**Exercise: screening films that contain antimony for a chosen ionisation energy**

Among 12 films that contain antimony, which one has an ionisation energy of 6.3 eV, within 0.1 eV? I find out with PBE+D3(BJ) calculations in CP2K 2026.2, one crystal at a time. All calculations start from structures relaxed with another method, PBE.

Before starting, I list the band gap of the candidates, which earlier calculations have already provided.

| candidate | crystal structure | film | band gap (eV) |
|---|---|---|---|
| AuSbTe2(11-20) | R3m | 4.1 Å | 0.1 |
| Al3In2Sb4As(11-20) | R3m | 8.9 Å | 0.9 |
| Al3SbAsP(010) | Imm2 | 4.1 Å | 1.4 |
| AlInSbN(11-20) | R3m | 3.9 Å | 1.5 |
| AlSb(11-20) | wurtzite | 6.6 Å | 0.6 |
| Ga3SbAs2(11-20) | P3m1 | 8.4 Å | 0.9 |
| NaSbO3(10-11) | R-3 | 13.5 Å | 1.7 |
| Al2In3Sb3As2(100) | Imm2 | 8.9 Å | 0.7 |
| GaInSb2(11-20) | R3m | 6.8 Å | 0.2 |
| Ga2InSb3(010) | Imm2 | 13.5 Å | 0.5 |
| Ga5Sb3As2(110) | – | 11 Å, As at the surface | 0.4 |
| GaInSbAs(11-20) | R3m | 4.4 Å | 1.3 |

Among films that contain antimony, earlier results show that a larger band gap mostly comes with a higher ionisation energy. So I use the band gap to decide which candidate to try.

My first calculation is for GaInSbAs(11-20), which gives 5.0 eV.

I need a higher value, so I go to a crystal with a larger band gap. For AlInSbN(11-20), with 1.5 eV, I get 5.2 eV.

This is too low, so I take a crystal with a larger band gap next: NaSbO3(10-11), whose band gap is 1.7 eV. It gives 6.3 eV.

This is the crystal I was after, which ends the search.